At which strain along [0001] under uniaxial stress does the uniaxial stress of InAu4Bi (R3) reach −0.765 GPa, within 0.100 GPa? This is answered with PBEsol calculations in VASP 6.6.1. Calculations can be carried out only at the following settings: -3, -1.5, +1.5 and +3 %.

At +1.5 %, the first run gives 0.741 GPa.

At this stage the value is too high. Given that more stretching needs more tensile stress, −1.5 % is the setting to try next, and it gives −0.790 GPa.

That result lies within the tolerance, so the search stops here after two runs.